The aim here is to find the pressure for which YZr3HfAlN2 (P3m1) has a density of states at the Fermi level of 0.583 states/eV per atom, within 0.006 states/eV per atom, using optB88-vdW calculations in CP2K. The calculations start from structures that had been relaxed with PBEsol. Runs are limited to 0, 5, 10 and 15 GPa, and no intermediate settings are available.

At 0 GPa, the starting point, the result is 0.627 states/eV per atom. At the extreme setting used first, the value was too high. Settings on one side are therefore the only ones left, and 10 GPa was tried next. It gave 0.542 states/eV per atom. The last two results define a straight line that meets the target at about 5.2 GPa. At 5 GPa, the nearest setting available, the value is 0.580 states/eV per atom. The target value is thus reached within the tolerance, and the search ends at this point.